The aim is to find, among 11 crystals that contain barium, a crystal whose refractive index is within 0.03 of 2.05. Each candidate is calculated in turn with PBEsol in VASP 6.6.1.

Values of band gap for all candidates, taken from earlier calculations, are as follows.

| candidate | structure | band gap (eV) |
|---|---|---|
| BaCaTi2O6 | Fm-3m | 1.8 |
| BaSrF4 | P4/mmm | 6.4 |
| Ba2LaTaO6 | C2/m | 3.6 |
| Ba4Te3Se | Pm-3m | 1.5 |
| BaSeO3 | P2_1/m | 3.7 |
| BaSrZr2O6 | I-42m | 3.5 |
| BaSrH3NO6 | P-6 | 2.7 |
| BaCaScTaO6 | F-43m | 3.1 |
| BaCaTi2O6 | P4/mmm | 1.8 |
| BaSr3Br2N2 | Pm | 1.5 |
| BaCaZrTiO6 | F-43m | 2.4 |

Previous results for crystals that contain barium link a larger band gap mostly to a lower refractive index, and the choice is based on this.

1. First, Ba4Te3Se is calculated, giving 2.47.
2. Since the result is too high, we turn to a larger band gap and take BaCaScTaO6 (3.1 eV). It gives 2.22.
3. Linearly, the last two results point to a band gap of about 4.2 eV. Among the remaining candidates, BaSeO3 (3.7 eV) is closest. It gives 1.88.
4. The straight line through the last two results reaches the target near a band gap of 3.4 eV. The nearest candidate left is BaSrZr2O6 (3.5 eV), with 2.20.
5. Too high. The next candidate has a larger band gap: Ba2LaTaO6, at 3.6 eV, gives 2.18.

Based on the results so far and the search rule, the wanted crystal should have a band gap between 3.6 eV and 3.7 eV, but none of the untried candidates falls in this range. The closest result was that of Ba2LaTaO6, 2.18.